Which of 13 silicon vacancies has a defect formation energy of 4.31 eV, within 0.50 eV? Candidates are calculated one at a time with PBEsol in VASP. Previous calculations give these outward shifts of the neighbours for the candidates.

```
candidate,crystal structure,defect,mean outward shift of neighbours (Å)
ZrCuSi2,P4/nmm,"Si vacancy (4-fold site), cell of 31 atoms",-0.074
HfTiSi3Ge,Cm,"Si vacancy (next to 1 Ge, 1 Si and 4 Ti), cell of 23 atoms",-0.054
Si2GeN4,Imma,"Si vacancy (6-fold site), cell of 27 atoms",0.184
SnSiO4,Cmmm,"Si vacancy, +2% biaxial strain in the (001) plane, cell of 23 atoms",0.221
HfSi3O8,C2/m,"Si vacancy (site 2 of 2), cell of 23 atoms",0.151
W3MoSi8,P2/m,"Si vacancy (site 1 of 4), cell of 23 atoms",-0.028
HfTa2Si6,C222,"Si vacancy (10-fold site), cell of 35 atoms",-0.021
Ni3Si,P4/mmm,"Si vacancy, +2% biaxial strain in the (001) plane, cell of 31 atoms",0.011
Pt2SiGe,Pmma,"Si vacancy, cell of 31 atoms",0.084
HfPtSi,Pnma,"Si vacancy, cell of 23 atoms",-0.071
Si2GeC3,Cm,"Si vacancy (site 1 of 4), cell of 35 atoms",0.103
BaLaAl2Si2,P6/mmm,"Si vacancy, cell of 35 atoms",0.123
Si2GeSnO8,Pm,"Si vacancy (site 2 of 2), cell of 47 atoms",0.185
```

Within silicon vacancies, earlier results mostly pair a larger outward shift of the neighbours with a higher defect formation energy. The selection follows this. First candidate: the Si vacancy in HfTiSi3Ge, with a defect formation energy of 0.93 eV. Below target, so the next pick is the Si vacancy in Ni3Si, whose outward shift of the neighbours, 0.011 Å, is larger. Result: 4.11 eV. Close enough to 4.31 eV. This crystal is the one, found after two runs.